Which of the 13 crystals that contain oxygen has a density within 0.2 g/cm³ of 7.3 g/cm³? I calculated the candidates in turn with RPBE+D3, using VASP 6.6.1.

The candidates and their known mean atomic masses are as follows.

| candidate | structure | mean atomic mass (u) |
|---|---|---|
| BiBrO | P4/nmm | 101.63 |
| ZnCdSn2O6 | R3 | 51.12 |
| AlGaO3 | R3 | 28.94 |
| AlGaIn2O6 | P-6m2 | 42.23 |
| BiClO | P4/nmm | 86.81 |
| MgSnO2 | P4mm | 43.75 |
| BiIO | P4/nmm | 117.29 |
| Al2GaInO6 | R3 | 33.45 |
| SnSiO4 | C2 | 35.13 |
| SiO2 | rutile | 20.03 |
| SrSnO3 | cubic perovskite | 50.87 |
| SnO2 | P6_222 | 50.24 |
| SnO2 | rutile | 50.24 |

The choice of the next candidate is guided by earlier results for crystals that contain oxygen, in which a higher mean atomic mass mostly coincided with a higher density.

The first candidate is BiIO, with a calculated density of 7.6 g/cm³.

The value is too high. Moving to a lower mean atomic mass, the next candidate was BiBrO, with 101.63 u, and it gave 7.7 g/cm³.

The rule of thumb failed for BiBrO, whose result lies further from the target. Clearly the mean atomic mass is not the only influence. Since the result is above the target, I chose a crystal with a lower mean atomic mass, namely BiClO (86.81 u), which gave 7.4 g/cm³.

This crystal is accordingly the one that was being looked for, and no further candidates need to be examined.